# Crystals of the NiAs type: selection by density of states near the Fermi level

Search among 8 crystals of the NiAs type for a density of states near the Fermi level of 0.092 states/eV per atom (tolerance 0.009 states/eV per atom). Each candidate run separately, HSE06 in the unnamed code. Candidates with their volume per atom, as calculated before:

| candidate | volume per atom (Å³) |
|---|---|
| NiSn | 16.897 |
| AlP | 15.897 |
| AuSn | 23.008 |
| PdTe | 21.393 |
| PtAs | 17.497 |
| PtSb | 20.605 |
| HfN | 11.581 |
| InSn | 29.050 |

For crystals of the NiAs type, earlier results give a trend: where the volume per atom is larger, the density of states near the Fermi level is mostly higher. The choice of candidates follows this.

Start with AuSn: 0.304 states/eV per atom. Too high, so the search moves to a smaller volume per atom. AlP, with 15.897 Å³, gives 0.089 states/eV per atom. Accepted as the crystal looked for. Total: two runs.